Candidates are drawn from 13 films with (001) faces, and for each in turn the surface energy is calculated with PBEsol in VASP. The aim is a value of 1.880 J/m², within 0.100 J/m².

The mean nearest-neighbour distance of each candidate is known from earlier calculations and is listed below.

```
candidate	crystal structure	film	mean nearest-neighbour distance (Å)
Hf3S4(001)	C2/m	11.2 Å	2.515
MgCuAs(001)	P4/nmm	6.2 Å	2.640
CoNiSi4(001)	C2/m	6.4 Å	2.282
CdSb(001)	Pbca	4.3 Å	2.734
Hf2Ti3N5(001)	Immm	15.3 Å	2.120
TiSiGe(001)	C2/c	10.8 Å	2.548
Fe4B3(001)	C2/c	11.1 Å	1.930
TiSi2(001)	Fddd	10.6 Å	2.516
Ru(001)	fcc	20.7 Å	2.620
Ni(001)	fcc	6.9 Å	2.407
MnAu2(001)	I4/mmm	17.2 Å	2.739
Al3Ni2Rh(001)	C2/m	12.4 Å	2.461
NiP2(001)	C2/c	9.7 Å	2.170
```

For films with (001) faces, earlier calculations indicate that the surface energy is mostly lower where the mean nearest-neighbour distance is larger. The selection of candidates follows this trend.

1. The first candidate is MnAu2(001), with a surface energy of 1.620 J/m².
2. The result falls short of the target. The next candidate is therefore CdSb(001), whose mean nearest-neighbour distance is smaller at 2.734 Å, and it yields 0.378 J/m².
3. The value for CdSb(001) departs from the target rather than approaching it, so the mean nearest-neighbour distance is only a partial guide. With the result below the target, Ni(001) follows, having a mean nearest-neighbour distance of 2.407 Å, which is smaller. Its result is 2.627 J/m².
4. A linear estimate from the last two results places the target near a mean nearest-neighbour distance of 2.516 Å. The closest remaining candidate is TiSi2(001), at 2.516 Å, which yields 2.134 J/m².
5. Drawing a straight line through the two latest results gives a mean nearest-neighbour distance of roughly 2.572 Å. TiSiGe(001), with 2.548 Å, is nearest among those remaining and returns 1.910 J/m².

As the value meets the target of 1.880 J/m² within the tolerance, the search ends with this crystal.